Finding a wanted band gap among crystals that contain calcium

Among 8 crystals that contain calcium, we look for a band gap of 3.23 eV, give or take 0.10 eV. The candidates are calculated one after another using PBEsol+D3(BJ) in VASP. The crystal structures were relaxed beforehand with PBEsol. The candidates and their mean atomic mass, which is known in advance, are as follows.

| candidate | structure | mean atomic mass (u) |
|---|---|---|
| BaCa | CsCl type | 88.7 |
| CaTe | rock salt | 83.8 |
| SrCaPBr | P4/mmm | 59.6 |
| Ca3AsPO8 | R3m | 27.2 |
| Ca3SiO | Imma | 32.9 |
| Ca3BiPO8 | R3m | 37.6 |
| CaAl2Ga2 | Imm2 | 46.7 |
| Ca3SbPO8 | R3m | 30.8 |

Earlier results for crystals that contain calcium show that those with a higher mean atomic mass mostly have a smaller band gap. We use this to guide the choice.

First up is Ca3SiO. Its band gap is 0.00 eV. With the result below the target, the next choice is Ca3AsPO8, which has a lower mean atomic mass of 27.2 u. Its result is 4.33 eV. The last two results, joined by a straight line, call for a mean atomic mass of about 28.6 u. We take Ca3SbPO8, the nearest remaining match at 30.8 u, and get 3.20 eV. That matches the target of 3.23 eV, so this is the crystal we were looking for, found after three runs.